**Which of the crystals that contain zinc has the shear modulus we want**

Which of these 9 crystals that contain zinc has a shear modulus of 29.2 GPa, give or take 0.4 GPa? We go through them one by one, computing the shear modulus with Stillinger-Weber in LAMMPS 22 Jul 2025.

Earlier calculations provide the mean nearest-neighbour distance for all of the candidates, collected in this table:

```
candidate           mean nearest-neighbour distance (Å)
ZnCdHgSe3 (C222_1)                               2.5478
Zn3TeS2 (I-4m2)                                  2.4202
Zn8Cd2TeSeS8 (Pm)                                2.3838
Zn2CdTe2Se (Cm)                                  2.5602
Zn4Te2SeS (Cm)                                   2.4682
ZnHg5SeS5 (P2)                                   2.4760
Zn2CdHgS4 (Pm)                                   2.3865
Zn5CdHg2S8 (Pm)                                  2.3758
ZnHg2SeS2 (Cm)                                   2.4421
```

What guides the choice is a trend in earlier results for crystals that contain zinc: where the mean nearest-neighbour distance is larger, the shear modulus is mostly lower. We start with ZnHg5SeS5, and its shear modulus comes out as 22.2 GPa. We're below the target, so we pick Zn5CdHg2S8, whose mean nearest-neighbour distance of 2.3758 Å is smaller. That gives 30.8 GPa. The linear estimate from the last two results is a mean nearest-neighbour distance of about 2.3944 Å. Of those left, Zn2CdHgS4 is nearest, with 2.3865 Å, and it comes out at 33.1 GPa. The result for Zn2CdHgS4 moved away from the target, against the rule of thumb, so the mean nearest-neighbour distance isn't the whole story. Still, the search goes on. We're above the target, so we pick Zn3TeS2, whose mean nearest-neighbour distance of 2.4202 Å is larger. That gives 29.0 GPa. That settles it: this crystal is the one we were looking for.